# Search for the biaxial strain in the (001) plane that gives GaTlAsP (Pmm2) a target mean nearest-neighbour distance

The biaxial strain in the (001) plane is to be found at which GaTlAsP (Pmm2) has a mean nearest-neighbour distance of 2.5196 Å, within 0.0010 Å. Calculations are done with PBE in GPAW. Only the settings -1.5, -0.75, 0, +0.75 and +1.5 % can be used for runs.

The search begins at 0 %, which gives 2.5122 Å.

The value so far is too low. Since stretching a crystal usually moves its atoms apart, +0.75 % was run next. It gave 2.5194 Å. The target of 2.5196 Å is met within the tolerance. The search is complete after two runs.